The question considered is which of 13 films that contain cadmium reaches an electron affinity of 4.30 eV, with a tolerance of 0.07 eV. The electron affinity is computed candidate by candidate, with PBEsol in SIESTA 5.4.2. For reference, the band gaps of the candidates, taken from earlier calculations, are as follows.

```
candidate	crystal structure	film	band gap (eV)
CdS(110)	zinc blende	12.5 Å	1.649
CaZnCdSb2(11-20)	P3m1	4.5 Å	1.500
ZnCdO2(11-20)	R3m	5.0 Å	1.203
ZnCdSeS(11-20)	P3m1	8.1 Å	2.225
CdTe(10-10)	P3_121	9.1 Å	0.666
ZnCdSe2(11-20)	R3m	6.2 Å	1.900
CdBiS2Cl(001)	Pnma	12.5 Å	0.968
MgCd2O3(10-10)	P-3m1	5.6 Å	0.721
Mg2ZnCdO4(110)	P4mm	4.4 Å	1.593
CdGeN2(11-20)	P3m1	6.6 Å	0.261
ZnCdPF(11-20)	P-6m2	4.0 Å	1.623
CdPdO2(110)	Pmna	7.0 Å	0.366
Mg2Cd3Te5(11-20)	R3m	4.6 Å	2.571
```

Among films that contain cadmium, a larger band gap has mostly gone with a smaller electron affinity in earlier results, and the search uses this as a guide. The first calculation, for CaZnCdSb2(11-20), yields 3.12 eV. Too low, so the search moves to a smaller band gap. CdGeN2(11-20), with 0.261 eV, gives 4.83 eV. On a straight line through the last two points, the target corresponds to a band gap of approximately 0.645 eV. The nearest remaining crystal, CdTe(10-10) (0.666 eV), gives 4.34 eV. As the result falls within the tolerance, this crystal is the one the search was for.